### Which value of the share of Al replaced by Ga brings MgAl2O4 (spinel) to the wanted transverse speed of sound

My goal was a transverse speed of sound of 4.37 km/s for MgAl2O4 (spinel), within 0.07 km/s, by adjusting the share of Al replaced by Ga. I did the calculations in SevenNet at the SevenNet-l3i5 level. I can't choose the setting freely. The runs can be done at 0, 25, 50, 75 and 100 % and at no other values.

Starting at 100 %, I got a value of 3.75 km/s.

The value from my first run was too low, and that run had used the last setting available in that direction. That left one side only, so I tried 50 % and got 4.37 km/s.

This meets the target of 4.37 km/s within the tolerance, and I ended the search after two runs.